The question is this. At which shear strain between [1-100] and [0001] does the mean nearest-neighbour distance of Zr3HfCN3 (P3m1) reach 2.288 Å, within 0.001 Å? Calculations with SevenNet-0 in SevenNet 0.13.0 will answer it. The choice of setting is limited. A run can be made at 0, +0.75, +1.5 and +2.25 % only.

The first run, at 0 %, gives 2.294 Å. The value from the first run is too high. That run used the outermost setting, so nothing lies further in that direction. We therefore turn to +1.5 %, and obtain 2.283 Å. On a linear estimate, the target lies at about +0.82 %. The nearest setting we can use is +0.75 %. There the value is 2.289 Å. The result is close enough to 2.288 Å. The search is complete after three runs.